At which biaxial strain in the (100) plane does the volume per atom of V2Mn2O7 (C2/m) come to 12.71 Å³, within 0.02 Å³? To answer this, r2SCAN calculations are run in GPAW at several settings. Only the settings 0, +1, +2 and +3 % can be computed.

The search starts at 0 %, where the result is 12.51 Å³. The current result is too low. Since stretching a crystal usually gives it more volume, the next setting is chosen on the side that corrects this, which is +2 %. It gives 12.72 Å³. The search is complete after two runs, because this value is within the tolerance.